Which of the crystals that contain palladium reaches a wanted elastic constant C13

I look among 10 crystals that contain palladium for one with an elastic constant C13 of 57.94 GPa within 5.00 GPa, calculating each candidate in turn with r2SCAN in the unnamed code.

From earlier calculations, I already have the volume per atom for every candidate:

<table>
<tr><th>candidate</th><th>volume per atom (Å³)</th></tr>
<tr><td>PdSnBr6 (R-3)</td><td>28.9</td></tr>
<tr><td>AlPd (R-3m)</td><td>14.6</td></tr>
<tr><td>Cs2PdC2 (P-3m1)</td><td>29.5</td></tr>
<tr><td>In4CuPd (P4/mmm)</td><td>21.3</td></tr>
<tr><td>AgPdSn2 (P-3m1)</td><td>21.5</td></tr>
<tr><td>InPd3 (I4/mmm)</td><td>16.0</td></tr>
<tr><td>ThPd2Ge2 (I4/mmm)</td><td>18.9</td></tr>
<tr><td>FeNiPd2 (P4/mmm)</td><td>13.3</td></tr>
<tr><td>Pd2SiGe (P4/mmm)</td><td>15.2</td></tr>
<tr><td>PdPtGe (I-4m2)</td><td>16.5</td></tr>
</table>

In earlier results for crystals that contain palladium, the elastic constant C13 mostly falls as the volume per atom rises, so a larger volume per atom points to a lower elastic constant C13. I picked candidates on that basis.

My first calculation is for FeNiPd2 and gives 162.57 GPa. Since the value is above the target, I choose In4CuPd, whose volume per atom is larger at 21.3 Å³. Its result is 57.42 GPa. It matches the target of 57.94 GPa, so the search ends with this crystal.